Our target is an elastic constant C44 of 114.12 GPa, within 2.00 GPa, among 9 crystals of space group P4/mmm. The elastic constant C44 is calculated one crystal at a time with PET-OMat-S in UPET.

From earlier calculations we already know the volume per atom of each candidate:

```
candidate  volume per atom (Å³)
Mn2CdNi                    14.9
MnNi6Pd                    11.6
TiCu2W                     14.1
Ti2MnRh                    14.0
ZrAlC2                     11.7
Ti3TaCu2                   15.6
InFePd6                    15.5
In2CuRh                    17.1
Mg4As2Se                   23.3
```

Among crystals of space group P4/mmm, a larger volume per atom mostly goes with a lower elastic constant C44, according to earlier results. That helps us pick the next candidate. Our first calculation, for TiCu2W, gives 99.96 GPa. Since the result is below the target, we pick ZrAlC2, with a smaller volume per atom of 11.7 Å³. Result: 94.50 GPa. For ZrAlC2, the value went the wrong way despite the rule of thumb. Clearly the volume per atom does not decide everything, and the search continues. Since the result is below the target, we pick MnNi6Pd, with a smaller volume per atom of 11.6 Å³. Result: 114.87 GPa. So this is the crystal we wanted, and the search ends here.